Using strain along [0001] under uniaxial stress to adjust the volume per atom of Ga4As3P (R3m)

The goal is a volume per atom of 23.430 Å³ for Ga4As3P (R3m), with a tolerance of 0.030 Å³. We vary the strain along [0001] under uniaxial stress and calculate each case with GFN1-xTB in tblite. Not every setting can be computed. The runs are limited to -4.5, -3, -1.5 and 0 %.

A first calculation at 0 % gives 23.602 Å³. Here the result is too high. Since stretching a crystal usually gives it more volume, we can tell where to look rather than guess. The next run uses −3 %, and it yields 23.224 Å³. Following the straight line through the last two runs leads to about −1.4 %. So the next run is at −1.5 %, which yields 23.409 Å³. The result lies within the tolerance, so no further runs are needed.

The runs described so far are gathered below. Each row is one run, listed in the order in which it was made.

| strain (%) | volume per atom (Å³) |
|---|---|
| 0 | 23.602 |
| −3 | 23.224 |
| −1.5 | 23.409 |